Biaxial strain in the (0001) plane needed for a given in-plane stress of MgZnO2 (R3m)

For MgZnO2 (R3m), the biaxial strain in the (0001) plane is adjusted until the in-plane stress comes to -2.638 GPa, within 0.500 GPa. The in-plane stress is calculated with PET-MAD-S 1.6 in UPET. Runs are available only at -2, -1, +1 and +2 %.

Starting at +2 %, the calculation gives 5.192 GPa.

So far the result is too high. Because more stretching needs more tensile stress, the search moved to -1 %. That run gave -2.589 GPa. This value lies close enough to the target of -2.638 GPa. The search is complete.